Among 15 crystals of four elements, a crystal with a maximum zone-centre phonon frequency without LO shift of 210.8 cm⁻¹, within 20.0 cm⁻¹, was sought. Candidates were calculated one after another with PET-OMat-S in UPET. The following table gives the volume per atom of the candidates, as found in earlier calculations.

| candidate | volume per atom (Å³) |
|---|---|
| LiLaCdAs2 (Pmmm) | 22.23 |
| HfTi2WO8 (Pmmm) | 11.68 |
| ZrHfAlPd (F-43m) | 18.66 |
| YNbSN2 (P-6m2) | 15.15 |
| ZnSnPbSe3 (P3m1) | 33.11 |
| CrW3CN3 (Pm) | 9.97 |
| MnGa2PbO6 (P-6m2) | 12.63 |
| Li2IrMoO6 (R3) | 10.24 |
| MnNi4PdPt2 (Pmm2) | 12.97 |
| HfCoCu2Se4 (I-42m) | 22.90 |
| TiCoNi2Si8 (Cmmm) | 14.16 |
| Li2MnCo3O8 (R3m) | 9.78 |
| Sc3Al3Ga2Ir (P-62m) | 17.83 |
| TiTa2CrN4 (P3m1) | 12.36 |
| LaCeCo2Si2 (P4mm) | 19.37 |

Among crystals of four elements, a larger volume per atom had mostly gone with a lower maximum zone-centre phonon frequency without LO shift in earlier results, and the candidates were chosen accordingly.

TiTa2CrN4 was calculated first and gave 602.1 cm⁻¹. The value lay above the target. HfCoCu2Se4, with a larger volume per atom of 22.90 Å³, was calculated next and gave 224.2 cm⁻¹. This crystal was the one sought, and no further candidates were examined.